The task: find among 11 crystals of three elements one whose Young's modulus is 36.80 GPa, within 7.00 GPa. I worked through the candidates one at a time with SevenNet-0 in SevenNet 0.13.0.

I started from earlier calculations, which provide the mean nearest-neighbour distance of every candidate, as listed below.

```
candidate  structure  mean nearest-neighbour distance (Å)
TiAlO3           R3c                                1.917
Cu3AgO2         R-3m                                1.920
Al2SbAs         Ima2                                2.527
AgAu3Pd2        C2/m                                2.867
NbSi6C7          R3m                                1.904
Al3In5O12         P1                                1.979
Si5Ge6C         P3m1                                2.316
TiSnSe4         Imma                                2.605
Co2CuRu           Cm                                2.507
NaBiF4          R-3m                                2.359
Co3Pt4Sn4       P3m1                                2.622
```

Among crystals of three elements, earlier results suggest that a larger mean nearest-neighbour distance mostly goes with a lower Young's modulus. That gave me a way to choose.

I started with Co3Pt4Sn4, which gives 24.38 GPa. The result is below the target, so I picked TiSnSe4, whose mean nearest-neighbour distance is smaller at 2.605 Å. It gives 30.18 GPa. With this, the search is over: this crystal is the one I was after.